We want the biaxial strain in the (001) plane at which TiTa5C6 (C2/m) has a volume per atom of 10.78 Å³, within 0.04 Å³. The calculations for this are done with r2SCAN in VASP 6.6.1. For this question, the runs are limited to -3, -1.5, 0, +1.5 and +3 %. Other settings cannot be computed here.

At 0 %, the first calculation gives 11.00 Å³.

So far the value is too high. Here some physics helps: stretching a crystal usually gives it more volume. Following that, we try -1.5 % and get 10.78 Å³.

This falls within the tolerance, so the search is finished.